The task is to find, among 10 films that contain cadmium, one whose surface energy is 0.975 J/m² to within 0.030 J/m². Each candidate is calculated in turn with MACE-MPA-0 in MACE.

From earlier calculations we already know the mean nearest-neighbour distance of every candidate. These values are collected in the following table.

\begin{tabular}{lrrr}
\hline
candidate & crystal structure & film & mean nearest-neighbour distance (Å) \\
\hline
CdTe(10-10) & wurtzite & 8.1 Å & 2.8073 \\
Zn2CdHg3Se3S3(10-10) & P31m & 18.5 Å & 2.4676 \\
Cd2SnO4(010) & Pbam & 5.1 Å & 2.1167 \\
CdZnS2(11-20) & R3m & 3.9 Å & 2.3374 \\
CdCoNiGe(110) & P4mm & 6.0 Å & 2.4808 \\
Mg2ZnCdO4(010) & Cm & 6.7 Å & 1.9672 \\
CdSb(010) & Pbca & 8.3 Å & 2.8280 \\
Li2ZnCdP2(11-20) & R3m & 4.2 Å & 2.4701 \\
ZnCdHgTe3(010) & Imm2 & 9.2 Å & 2.7396 \\
MgZnCdTe3(11-20) & P3m1 & 9.1 Å & 2.7211 \\
\hline
\end{tabular}

For films that contain cadmium, earlier results give a useful rule: the mean nearest-neighbour distance and the surface energy mostly move in opposite directions, so a larger mean nearest-neighbour distance points to a lower surface energy. We let this guide the search.

1. We start with MgZnCdTe3(11-20). Its surface energy is 0.202 J/m².
2. To bring the result up, we pick a crystal with a smaller mean nearest-neighbour distance, namely Cd2SnO4(010) at 2.1167 Å. The calculation gives 0.820 J/m².
3. Too low. We therefore choose Mg2ZnCdO4(010), with a smaller mean nearest-neighbour distance of 1.9672 Å, and obtain 0.981 J/m².

That is within the tolerance, so this crystal is the one we wanted.